Adjusting share of Cs replaced by Rb to reach a chosen volume per atom in Cs2O (R-3m)

Goal: a volume per atom of 33.73 Å³ (within 0.20 Å³) for Cs2O (R-3m), to be reached by adjusting the share of Cs replaced by Rb. All runs used PBEsol in VASP. Runs were possible only at 0, 25, 62.5 and 87.5 %.

The first run, at 62.5 %, gave 32.45 Å³.

Since the value was too low and one run gave no direction, the next run was placed at 25 %. Result: 33.29 Å³.

From a straight line through the last two points, the target lay at about 5 %. At 0 %, the nearest available setting, the result was 33.82 Å³.

The result lay within the tolerance, so the search stopped there.